Which biaxial strain in the (0001) plane brings the density of GaN (wurtzite) to 6.047 g/cm³, within 0.009 g/cm³, was established by successive PBEsol calculations with VASP. Calculations are available only at -0.5, 0, +0.5 and +1 %, so the search is confined to these settings.

The search begins at 0 %, where the value is 6.120 g/cm³. It is known that stretching a crystal usually lowers its density. As the result so far was too high, the search continued with +0.5 %, yielding 6.074 g/cm³.

Drawing a straight line through the last two points suggests a setting of about +0.79 %. The calculation at +1 %, the nearest possible value, gives 6.028 g/cm³. Between +0.5 % and +1 %, two adjacent settings among those available, the result passes through the target of 6.047 g/cm³ without either one falling within the tolerance. Of these, +1 % is closer, at 6.028 g/cm³, and linear interpolation suggests the target would be met at about +0.79 %.